# Selecting a crystal by mean nearest-neighbour distance among crystals that contain aluminium

Task: among 10 crystals that contain aluminium, find one with a mean nearest-neighbour distance of 1.9188 Å (tolerance 0.0300 Å). Method: PBEsol, in VASP, one candidate per run.

Each candidate, with its mean atomic mass, which is already known:

| candidate | mean atomic mass (u) |
|---|---|
| AlPt (WC type) | 111.03 |
| Al4InN5 (R-3m) | 29.28 |
| Al5GaSb4P2 (Cm) | 62.80 |
| La3AlFe2O9 (Cmmm) | 46.63 |
| YAlO3 (P6_3/mmc) | 32.78 |
| SrZrAl2O6 (I-42m) | 32.88 |
| Al2B3N5 (Imm2) | 15.64 |
| ZrAl2 (P6_3/mmc) | 48.40 |
| RbAlSiO4 (P6_3) | 29.22 |
| AlNi2 (P-3m1) | 48.12 |

Earlier results for crystals that contain aluminium show that those with a higher mean atomic mass mostly have a larger mean nearest-neighbour distance. This guides the choice among the candidates.

First candidate: SrZrAl2O6, with a mean nearest-neighbour distance of 1.9781 Å. Too high. Next candidate, lower in mean atomic mass: RbAlSiO4 (29.22 u), with 1.8487 Å. Below the target, so the choice moves to a higher mean atomic mass. YAlO3 (32.78 u) gives 1.9308 Å. This meets the target of 1.9188 Å, so the search ends with this crystal.